We seek the pressure at which TaNbC2 (P-6m2) has a mean nearest-neighbour distance of 2.193 Å, within 0.002 Å. The answer comes from r2SCAN calculations in GPAW. Only the settings 0, 5, 10 and 20 GPa are available for runs.

We start at 10 GPa. The result is 2.211 Å.

The current result is too high. Because pressure usually brings the atoms closer together, the search turned to 20 GPa, which gave 2.192 Å.

This matches the target within the tolerance, so the search ends after two runs.